For ZrCu5 (F-43m), I searched for the pressure that sets its density to 9.18 g/cm³, within 0.02 g/cm³, using PBEsol in the unnamed plane-wave code. Only the following settings could be computed: 0, 0.3, 0.7, 1.5, 3, 5, 7.5 and 10 GPa.

The first calculation, at 0 GPa, comes out at 8.68 g/cm³. So far the value was too low. It is well established that pressure raises the density, so the next setting to try was 0.3 GPa, and it gave 8.70 g/cm³.

The linear estimate from the last two runs is about 7.50 GPa. The nearest setting I can use is 7.5 GPa, which gives 9.06 g/cm³. Fitting a straight line to the last two runs points to about 9.90 GPa. The nearest setting, 10 GPa, gives 9.17 g/cm³. That is close enough to the target of 9.18 g/cm³, so the search ends after four runs.

The table below lists every run I have just described, in the order in which I carried them out.

| pressure (GPa) | density (g/cm³) |
|---|---|
| 0 | 8.68 |
| 0.3 | 8.70 |
| 7.5 | 9.06 |
| 10 | 9.17 |